Using PBEsol in VASP, we search for the pressure at which the density of In2Ge2O7 (Fd-3m) equals 7.066 g/cm³, give or take 0.009 g/cm³. Since calculations could be done at 0, 2, 4 and 6 GPa only, the question must be answered among these values.

The search opens with a run at 6 GPa, which gives 7.131 g/cm³.

With the value too high, the relevant fact is that pressure raises the density. Accordingly the next run uses 2 GPa, giving 7.009 g/cm³.

The linear estimate from the last two runs is about 3.9 GPa. The nearest setting we can use is 4 GPa, giving 7.071 g/cm³.

This lies within the tolerance, so 7.066 g/cm³ counts as reached after three runs in total.